Runs with PBEsol in VASP 6.6.1 determine the strain along [100] under uniaxial stress at which CrCuTe2 (P-4m2) has a volume per atom of 25.992 Å³, within 0.006 Å³. Runs are possible at -1, 0, +1 and +2 % only.

The initial setting is 0 %, and the result is 26.034 Å³.

So far the result is too high, and stretching a crystal usually gives it more volume. The next run therefore uses −1 % and yields 25.988 Å³.

The value falls within the tolerance of the target, which ends the search.

Interpolation between the runs places exactly 25.992 Å³ at about −0.91 %.